The question: at which pressure does the lattice parameter c of HfTiPb2O6 (P4/mmm) reach 7.9586 Å, within 0.0080 Å? Calculations with r2SCAN in the unnamed code answer it. Runs are available only at 0, 3, 6 and 9 GPa.

The first run, at 0 GPa, gives 8.0219 Å. At this point the value is too high. A known fact helps here: pressure usually shortens the lattice parameters. It points the search toward 3 GPa. The value for 3 GPa is 7.9809 Å. A straight line through the last two runs reaches the target at about 4.6 GPa. The nearest available setting is 6 GPa. It gives 7.9427 Å. The target, 7.9586 Å, falls between the results for 3 GPa and 6 GPa. These two settings are neighbours. Neither run comes within the tolerance. 6 GPa is closest, with 7.9427 Å. Linear interpolation puts the target at about 4.8 GPa.